The aim is to find the strain along [11-20] under uniaxial stress at which Si3N4 (P31c) has a minimum direct gap of 4.911 eV, within 0.010 eV. The runs use GFN1-xTB in tblite 0.8.0. Structure relaxation was done earlier, with PBE. Calculations are available only at 0, +0.8, +1.6 and +2.4 %.

The search starts at 0 %. This gives 5.147 eV. A result that is too high at an extreme setting leaves settings on one side only. The search therefore continued with +1.6 %. This run gave 4.990 eV. A straight line through the last two runs reaches the target at about +2.41 %. The nearest available setting is +2.4 %. It gives 4.906 eV. This is close enough to the target. The search took three runs in all.

All runs are given in the following table. They appear in the order in which they were made.

```
strain (%),minimum direct gap (eV)
0,5.147
1.6,4.990
2.4,4.906
```